At which pressure does the mean nearest-neighbour distance of W2SiC (R-3m) come to 2.277 Å, within 0.001 Å? The question was answered with r2SCAN calculations carried out in the unnamed code. Runs are available at 0, 1.5, 3 and 4.5 GPa and at no other settings, which means the setting in question can only be one of these.

Starting at 4.5 GPa, the calculation gives 2.271 Å.

It is known that pressure usually brings the atoms closer together. With the current value too low, this pointed the search toward 3 GPa, and the run there gave 2.274 Å.

A straight line through the last two runs reaches the target at about 1.5 GPa, so the nearest available setting, 1.5 GPa, is taken next and gives 2.277 Å.

This lies within the tolerance, so the search ends here after three runs.